Which biaxial strain in the (0001) plane gives AlWN2 (P3m1) the wanted mean nearest-neighbour distance?

For AlWN2 (P3m1), the task is to find the biaxial strain in the (0001) plane at which the mean nearest-neighbour distance comes to 1.886 Å, give or take 0.001 Å. The runs were done with AM05 in VASP. Keep in mind that we can only run the calculations at -1.2, 0, +1.2 and +2.4 %, so the answer has to be one of those settings.

A first run at 0 % gives 1.893 Å. The current result is too high, and stretching a crystal usually moves its atoms apart. Putting those two together, the next setting to try was -1.2 %. It gave 1.886 Å. That is within the tolerance, so the search stops here.